### Matching an effective hole mass specification within crystals that contain carbon

This memo reports a search among 10 crystals that contain carbon for one with an effective hole mass of 1.5 mₑ, to within 0.1 mₑ. Candidates are calculated one after another with LDA using SIESTA 5.4.2. Earlier calculations give the band gap for every candidate, as listed below.

| candidate | structure | band gap (eV) |
|---|---|---|
| Al2CO | I-42d | 1.789 |
| TiSi2C3 | P6_3mc | 1.066 |
| ZrSi3C4 | P3m1 | 0.475 |
| SnC | P6_3mc | 1.165 |
| Mg2ZnC3N6 | C2/m | 2.750 |
| GePbC2 | P-6m2 | 0.365 |
| SiCO4 | P321 | 6.193 |
| CuTeCN | P6_3mc | 1.516 |
| MgZn2C3N6 | C2/m | 2.231 |
| CO2 | I-4m2 | 7.489 |

Among crystals that contain carbon, a larger band gap has mostly gone with a larger effective hole mass in earlier results, and the search uses this as a guide.

A first calculation for ZrSi3C4 returns 0.2 mₑ. Since the result falls short, SiCO4 is chosen for its larger band gap of 6.193 eV. Result: 1.5 mₑ. At 1.5 mₑ, SiCO4 satisfies the target in two runs.